We ask at which biaxial strain in the (001) plane the volume per atom of SnO2 (rutile) reaches 11.828 Å³, within 0.020 Å³, and answer this with calculations using rigid-ion Morse in LAMMPS. Runs are available at -2.4, -1.6, -0.8 and 0 % and at no other settings.

We begin at 0 % and obtain 11.966 Å³. The search now has a value that is too high. Because stretching a crystal usually gives it more volume, it turns to -0.8 %, and this run produces 11.837 Å³. The value now falls within the tolerance, which ends the search after two runs.